Which of 13 crystals of four elements has a band gap of 2.896 eV, within 0.100 eV? We calculate the band gap with PBEsol in Quantum ESPRESSO, one candidate at a time.

Earlier calculations give the mean nearest-neighbour distance of each candidate, listed in the table below.

| candidate | mean nearest-neighbour distance (Å) |
|---|---|
| HfTaZnRe (F-43m) | 2.78 |
| Sr2ZrTiO6 (P4/mcc) | 2.10 |
| Ta2Nb3VN6 (P3) | 2.06 |
| Ba2MgWS6 (Fm-3m) | 2.58 |
| Ba2Cu3AgO4 (C2/m) | 1.99 |
| AgPtRhBi (F-43m) | 2.83 |
| YScIn2N4 (Pmm2) | 2.29 |
| SiGeSn2C4 (P-4m2) | 2.01 |
| Zr2Ti2CN3 (R3m) | 2.18 |
| LiZn5O3F5 (R3m) | 1.98 |
| HgPdPtTe3 (C2/m) | 2.67 |
| Al2CdS2O2 (Imma) | 2.14 |
| ScAl2BiO6 (R3) | 1.95 |

We pick candidates with one trend in mind. In earlier results for crystals of four elements, a larger mean nearest-neighbour distance mostly came with a smaller band gap.

1. For SiGeSn2C4, our first candidate, the calculation gives 1.145 eV.
2. Too low. Next is ScAl2BiO6, whose mean nearest-neighbour distance is smaller, at 1.95 Å. Its result is 2.901 eV.

The result is within the tolerance, and this crystal is the one the search was after.